**Matching a required ionisation energy within a set of films with (11-20) faces**

Calculations with PBE in VASP are used to find which of 13 films with (11-20) faces has an ionisation energy of 6.1 eV, within 0.1 eV. They are made for one candidate at a time.

We begin from the band gap of the candidates, available from earlier calculations and listed below.

| candidate | crystal structure | film | band gap (eV) |
|---|---|---|---|
| Zn4CdTe2S3(11-20) | R3m | 6.2 Å | 1.87 |
| La2Se2S(11-20) | P-6m2 | 4.6 Å | 1.16 |
| AlGaAsN(11-20) | R3m | 5.4 Å | 0.28 |
| BaYbPBr(11-20) | R3m | 6.7 Å | 0.70 |
| AlGaInN3(11-20) | P3m1 | 6.6 Å | 1.09 |
| KNaCl2(11-20) | R-3m | 8.5 Å | 4.37 |
| Zn5SeS4(11-20) | R3m | 3.9 Å | 2.73 |
| AlGa2AsP2(11-20) | P3m1 | 4.0 Å | 1.92 |
| CsLaNF(11-20) | R3m | 3.9 Å | 0.95 |
| Sr2NF(11-20) | R-3m | 7.6 Å | 0.58 |
| NaAuTe(11-20) | P6_3/mmc | 7.1 Å | 1.41 |
| Pb3Te2Se(11-20) | P-3m1 | 4.6 Å | 1.24 |
| GaAlP2(11-20) | R3m | 7.8 Å | 1.37 |

Among films with (11-20) faces, a larger band gap has mostly gone together with a higher ionisation energy in earlier results, and the search makes use of this.

1. We begin with Sr2NF(11-20) and obtain 2.4 eV.
2. To bring the value up, we move to a larger band gap and take KNaCl2(11-20), at 4.37 eV. The calculation gives 6.1 eV.

Since the result is within the tolerance, the search has found its crystal.